### Finding the biaxial strain in the (010) plane at which SnO (Pmn2_1) attains a chosen minimum direct gap

The aim here is to find at which biaxial strain in the (010) plane the minimum direct gap of SnO (Pmn2_1) comes to 2.512 eV, within 0.006 eV. I answer this with HSE06@PBE calculations in GPAW. The crystal structures were relaxed beforehand with PBE+D3(BJ). Calculations can be carried out only at the following settings: -0.5, 0, +0.5 and +1 %.

The first run, at 0 %, gave 2.552 eV.

With the result above the target and no direction yet known, I tried −0.5 % next, which gave 2.514 eV.

This is close enough to 2.512 eV to fall within the tolerance, so no further runs were needed.